Worked problem: a target mean nearest-neighbour distance among crystals of space group R3m

Sought is a crystal among 9 crystals of space group R3m whose mean nearest-neighbour distance lies within 0.0300 Å of 1.8269 Å. Calculations use rVV10 in the unnamed plane-wave code, one candidate after another.

The mean atomic mass of each candidate is already known:

```
candidate,mean atomic mass (u)
InBiTe2Se,132
GaInSbN,80
In2B3As2N3,45
InTe,121
InSbSe3,95
ReTeS,115
In2GeTe2S2,89
InSe,97
Bi2Se3,131
```

Since earlier results for crystals of space group R3m mostly pair a higher mean atomic mass with a larger mean nearest-neighbour distance, this trend directs the search.

Candidate one, ReTeS, has a mean nearest-neighbour distance of 2.5361 Å. To bring the value down, In2B3As2N3 is taken next, since its mean atomic mass is lower (45 u). The result is 1.8393 Å. Match found. The search is complete after two runs.